Which of 12 crystals that contain scandium has a band gap of 3.011 eV, within 0.100 eV? Candidates were calculated one at a time using mBEEF in VASP 6.6.1.

Previously calculated volumes per atom of the candidates are listed below.

| candidate | structure | volume per atom (Å³) |
|---|---|---|
| ScPdSb | half-Heusler | 21.01 |
| BaScO3 | cubic perovskite | 14.91 |
| YScIn2N4 | R3m | 12.85 |
| YScIn2N4 | P2/m | 12.84 |
| Mg2Sc6N | Fm-3m | 21.24 |
| Mg2Sc6C | Fm-3m | 22.07 |
| MgSc2HfO6 | R3 | 11.64 |
| Mg2Sc6O | Fm-3m | 21.17 |
| ScPdP | half-Heusler | 17.79 |
| LaYSc2O6 | P4/mmm | 13.13 |
| Sc2GeTe2Se2 | R-3m | 31.31 |
| ScAlIn2N4 | P2/m | 11.28 |

Earlier results for crystals that contain scandium showed that those with a larger volume per atom mostly had a smaller band gap. This trend was used to choose the next candidate.

The first candidate was Mg2Sc6N, with a band gap of 0.000 eV. To bring the value up, a smaller volume per atom was needed. MgSc2HfO6, at 11.64 Å³, was calculated and returned 5.149 eV. By linear estimate, the target corresponded to a volume per atom of about 15.63 Å³. BaScO3 was the closest remaining match at 14.91 Å³ and gave 0.000 eV. A straight-line estimate through the two latest results pointed to a volume per atom near 13.00 Å³. Among the candidates left, LaYSc2O6 (13.13 Å³) was closest. Its result was 3.065 eV. The requirement was met, and no further crystals were examined.